Our question concerns Na2OsO4 (P-62m): for which biaxial strain in the (0001) plane is its mean nearest-neighbour distance equal to 2.032 Å, within a tolerance of 0.001 Å? We answer it by calculation, using VASP with PBE. In the present case, a calculation can be run at -3.6, -2.4, -1.2 and 0 % only.

The first run, at 0 %, gives 2.044 Å.

The value so far is too high. We know that stretching a crystal usually moves its atoms apart, so the next setting to try is -2.4 %. It gives 2.032 Å. This is within the tolerance of the target, so the search ends here after two runs.